We search for the pressure that brings the density of V3Ag (Cu3Au type) to 7.68 g/cm³, within 0.02 g/cm³, using r2SCAN calculations in VASP. Only the settings 0, 2.5, 5 and 7.5 GPa are accessible to the calculations.

At 5 GPa, the first run yields 7.76 g/cm³.

Because pressure raises the density, a value that is too high points to the next setting, 2.5 GPa. It gives 7.67 g/cm³.

The result meets the target of 7.68 g/cm³ within tolerance, so the search stops here, after two runs.

An interpolation between runs gives about 2.78 GPa for exactly 7.68 g/cm³.